Target: a density of states near the Fermi level of 0.88 states/eV per atom for Y2PTe2S (P-3m1), within 0.01 states/eV per atom. The pressure is varied in PBE runs with CP2K. Relaxation of the structures was done earlier with r2SCAN, not with the method used here. Settings are limited to 0, 2, 4 and 8 GPa.

A first run at 8 GPa yields 0.78 states/eV per atom. The opening run took the outermost setting and fell short of the target. This leaves a single direction open. Moving to 4 GPa gives 0.88 states/eV per atom. This is within tolerance of the target, so the search ends.